### Finding the strain along [001] under uniaxial stress that gives ZnSe (zinc blende) the wanted volume per atom

For ZnSe (zinc blende), which strain along [001] under uniaxial stress gives a volume per atom of 22.225 Å³ within 0.007 Å³? Calculations with PBEsol in GPAW answer this. The calculations cover -2.4, -1.6, -0.8 and 0 %. No other settings are available.

We begin at −2.4 % and get 22.180 Å³. Current result: too low. From physics, stretching a crystal usually gives it more volume. So the search moves to −1.6 %. Result: 22.224 Å³. The result is close enough to 22.225 Å³. The search ends here, after two runs.